### Search over strain along [110] under uniaxial stress for a target band gap of Sr2AlSbO6 (Fm-3m)

The band gap of Sr2AlSbO6 (Fm-3m) was to be brought to 1.37 eV, within 0.01 eV, by choice of the strain along [110] under uniaxial stress. The runs used PBE+D4 in CP2K. No runs were possible between or beyond the listed settings, which were 0, +0.75, +1.5 and +2.25 %.

A first run at +2.25 % gave 1.26 eV. After the first run at an extreme setting gave a value that was too low, the search was limited to settings on one side. The result for +0.75 % was 1.37 eV. This was close enough to 1.37 eV, and the search was closed after two runs.